# Workflow record: minimum direct gap of Al2GaN3 (P3m1) controlled by biaxial strain in the (0001) plane

This search looked for the biaxial strain in the (0001) plane that brought the minimum direct gap of Al2GaN3 (P3m1) to 2.669 eV, with a tolerance of 0.020 eV, using PBE in VASP. Calculations could be carried out only at 0, +1, +2 and +3 %.

At +3 %, the first run gave 2.485 eV. The first run sat at one end of the range of settings and fell short of the target. With settings left on one side only, +1 % was chosen next. It gave 2.754 eV. A linear estimate from the last two runs put the target at about +1.6 %, so the next run was made at the nearest available setting, +2 %. It gave 2.665 eV. The tolerance was met at this point, and the search ended.